Which of 13 crystals that contain scandium has an effective hole mass of 1.113 mₑ, within 0.070 mₑ? The effective hole mass is calculated for one candidate at a time, with PW91 in GPAW 26.7.0. Relaxation of the structures was done earlier, with PBE. For each candidate, earlier calculations provide the band gap. These values are given in the table.

| candidate | structure | band gap (eV) |
|---|---|---|
| ScGa3O6 | R3 | 3.092 |
| ScTlS2 | P6_3/mmc | 0.926 |
| Sc5AlIn2N8 | P3m1 | 1.496 |
| ScAlCl6 | R-3 | 2.883 |
| ScAlBr2Cl4 | P-1 | 1.964 |
| ScAlBr4Cl2 | P-1 | 2.028 |
| ScAlBr5Cl | P1 | 1.992 |
| ScAl2GaN4 | Cm | 2.960 |
| Sc5InN6 | P2/m | 0.577 |
| Sc2GaInS6 | P-3m1 | 0.369 |
| ScAlBr6 | R-3 | 1.966 |
| Sc2GaInO6 | P-3m1 | 2.014 |
| Y2ScInN4 | I-4m2 | 0.870 |

Earlier results for crystals that contain scandium show a trend. Those with a larger band gap mostly have a larger effective hole mass. We use this to guide the choice.

First, Sc5InN6 is calculated. The result is 0.452 mₑ.

This is under the target. Next is Sc5AlIn2N8, with a larger band gap of 1.496 eV. The result is 0.970 mₑ.

A straight line through the last two results puts the target at a band gap of about 1.750 eV. Of the candidates left, ScAlBr2Cl4 comes nearest, with 1.964 eV. It gives 1.104 mₑ.

This is the crystal we were looking for. No more candidates are needed.